### Selecting from crystals of space group P-6 by maximum zone-centre phonon frequency without LO shift

We seek, among 9 crystals of space group P-6, one with a maximum zone-centre phonon frequency without LO shift of 411 cm⁻¹ (tolerance 20 cm⁻¹). Candidates are calculated one by one with PET-OMAD-S in UPET 0.3.1. Earlier calculations give the mean nearest-neighbour distance of each candidate, listed below.

```
candidate  mean nearest-neighbour distance (Å)
ZrTaN2                                   2.150
Hf3Ge3N8                                 1.902
Pd6SiGe2                                 2.483
TaWMoP3                                  2.458
TaNbMoP3                                 2.481
Ta5NbN6                                  2.079
B3Bi3N8                                  1.733
TaNbC2                                   2.130
TiTaN2                                   2.030
```

We are guided by earlier results for crystals of space group P-6: where the mean nearest-neighbour distance is larger, the maximum zone-centre phonon frequency without LO shift is mostly lower.

We begin with TaNbC2, which gives 747 cm⁻¹.

Since the value exceeds the target, we choose a larger mean nearest-neighbour distance: Pd6SiGe2 (2.483 Å), which gives 323 cm⁻¹.

Linearly, the target corresponds to a mean nearest-neighbour distance of about 2.410 Å. Among the remaining crystals, TaWMoP3, with 2.458 Å, is nearest. It gives 403 cm⁻¹.

TaWMoP3 meets the target with 403 cm⁻¹, after three runs.